The task is to find the strain along [111] under uniaxial stress at which the volume per atom of SiO2 (Fd-3m) reaches 17.208 Å³, within 0.020 Å³. Calculations with LDA in SIESTA answer this. Calculations are available only at -2.4, -1.2, 0, +1.2 and +2.4 %.

A first calculation at 0 % yields 17.022 Å³. A result that is too low calls for a change of setting. The change is chosen because stretching a crystal usually gives it more volume. +1.2 % is taken next. It yields 17.120 Å³. The last two runs define a straight line. It meets the target at about +2.3 %. The next run is at +2.4 %, the nearest available setting, and gives 17.210 Å³. This value is close enough to the target. The search is complete.